For Sr2ZrSnO6 (P4/m), the biaxial strain in the (001) plane is sought at which a density of 5.72 g/cm³ is obtained, with a tolerance of 0.01 g/cm³. All runs were carried out with rigid-ion Morse in LAMMPS 22 Jul 2025. Runs can be carried out at -1, 0, +1 and +2 % and at no other settings.

Starting at 0 %, the calculation yields 5.80 g/cm³. Because stretching a crystal usually lowers its density, and the current value is too high, the search was moved to +2 %. There, 5.63 g/cm³ was obtained.

Assuming a linear dependence between the last two points, the target would be reached at about +0.9 %. At +1 %, the nearest setting available, 5.72 g/cm³ is obtained. The result therefore agrees with the target of 5.72 g/cm³ within the tolerance, so no further runs were made. In total, three runs were required.